Pressure as a control on the density of Ba3ZrTi2O9 (Pmm2)

Calculations with PBEsol in VASP serve to locate the pressure at which Ba3ZrTi2O9 (Pmm2) reaches a density of 6.21 g/cm³, within 0.01 g/cm³. Only the settings 0, 1.5, 3 and 6 GPa were available for the runs.

A first run is made at 3 GPa and gives 6.25 g/cm³. With the value too high, the choice of the next setting follows from the fact that pressure raises the density. It is 1.5 GPa, with a result of 6.19 g/cm³. Between 1.5 GPa and 3 GPa, two neighbouring settings, the result passes through 6.21 g/cm³, but neither one lies within the tolerance. The nearest result is 6.19 g/cm³ for 1.5 GPa. A straight line between them would reach the target at roughly 2.0 GPa.